Wanted is the thickness of a film with (100) faces at which the mean nearest-neighbour distance of K2MgCl4 (I4/mmm) comes to 2.677 Å, give or take 0.001 Å. The answer comes from calculations with SevenNet-0 in SevenNet 0.13.0. The available settings are limited to 4.9, 7.4, 9.8 and 12.3 Å.

At 9.8 Å, the first calculation gives 2.681 Å.
The value is too high. A single run gives no direction, so the next try is at 4.9 Å. The result is 2.668 Å.
The target lies between the results at 4.9 Å and 9.8 Å. So the next run is at 7.4 Å, between them. It gives 2.677 Å.
This is within the tolerance. The search ends.

The runs, in the order in which they were made, are as follows.

```
thickness (Å)  mean nearest-neighbour distance (Å)
9.8                                          2.681
4.9                                          2.668
7.4                                          2.677
```